# Screening films with (010) faces for a given work function

The search looks among 11 films with (010) faces for one with a work function of 4.257 eV, within 0.050 eV. Each candidate is calculated in turn with LDA in GPAW. The mean nearest-neighbour distance of every candidate is known from earlier calculations. It is listed in the following table.

```
candidate,crystal structure,film,mean nearest-neighbour distance (Å)
HfTiGe2(010),Amm2,3.8 Å,2.645
CuW(010),Cmme,8.2 Å,2.511
Pt2TeSeS2(010),Cm,5.6 Å,2.377
LiMg2Sn(010),Cm,6.7 Å,2.892
Si4GeC(010),Imm2,7.3 Å,2.126
CaHfSi2(010),Amm2,8.0 Å,2.592
AuSe(010),C2/m,7.5 Å,2.495
Ti2Si2GeC(010),–,"8 Å, C at the surface",2.333
Ti2TaSi2Ge(010),–,"8 Å, Ta at the surface",2.511
TiSi2(010),Fddd,10.2 Å,2.488
TaSiGe(010),Fdd2,10.9 Å,2.556
```

For films with (010) faces, earlier results link a larger mean nearest-neighbour distance with a smaller work function in most cases. The choice of the next candidate followed this rule. AuSe(010) is calculated first. Its work function comes out as 5.339 eV. The result is too high. The next crystal, LiMg2Sn(010), has a larger mean nearest-neighbour distance of 2.892 Å. It yields 4.193 eV. The result is below the target. So the next candidate has a smaller mean nearest-neighbour distance: HfTiGe2(010), at 2.645 Å. It gives 4.279 eV. This crystal is therefore the one sought.